# Finding the strain along [11-20] under uniaxial stress that gives In4Te2SeS (P3m1) a chosen uniaxial stress

Using PBE+D3(BJ) in the unnamed plane-wave code, we look for the strain along [11-20] under uniaxial stress that brings the uniaxial stress of In4Te2SeS (P3m1) to 0.47 GPa, within 0.05 GPa. The runs are restricted to -1, -0.5, +0.5 and +1 %. No other settings can be used.

We start at -1 %, which gives -0.48 GPa. So far the result is too low, and we know that more stretching needs more tensile stress. That points to +0.5 % as the next setting. It gives 0.23 GPa. On a straight line through the two most recent points, the target would be met at about +1.01 %. The closest available setting, +1 %, gives 0.45 GPa. The result lies within the tolerance, which ends the search after three runs.